At which biaxial strain in the (11-20) plane does Nb2InC (P6_3/mmc) have a density of 8.03 g/cm³? A deviation of up to 0.01 g/cm³ is accepted. The search uses CHGNet 0.3.0 calculations run in the chgnet package. Only the settings -0.75, 0, +0.75 and +1.5 % are available for runs.

At 0 %, the first run gives 8.00 g/cm³.

The current value is too low. It is known that stretching a crystal usually lowers its density. The next setting is chosen on that basis. The run uses -0.75 %. It gives 8.03 g/cm³.

This matches the target of 8.03 g/cm³ closely enough. The search ends.